# The shear strain between [001] and [110] at which PbS (rock salt) attains a given maximum zone-centre phonon frequency without LO shift

The shear strain between [001] and [110] is sought at which PbS (rock salt) has a maximum zone-centre phonon frequency without LO shift of 79.64 cm⁻¹, within 0.50 cm⁻¹, using calculations with PET-MAD-S 1.6 in UPET. Calculations are available only at 0, +1.2, +2.4 and +3.6 %.

Starting at 0 %, the result is 71.71 cm⁻¹. The value from the first run, made at an extreme setting, lies below the target. With the search thus confined to one side, +2.4 % follows and gives 78.22 cm⁻¹. Since the last step fell short in the right direction, the next run goes on to +3.6 % and gives 80.73 cm⁻¹. The search ends without a match. The settings +2.4 % and +3.6 % are neighbours whose results bracket the target of 79.64 cm⁻¹, though both miss the tolerance. The closest result is that of +3.6 %, at 80.73 cm⁻¹, and a linear estimate puts the target at about +3.1 %.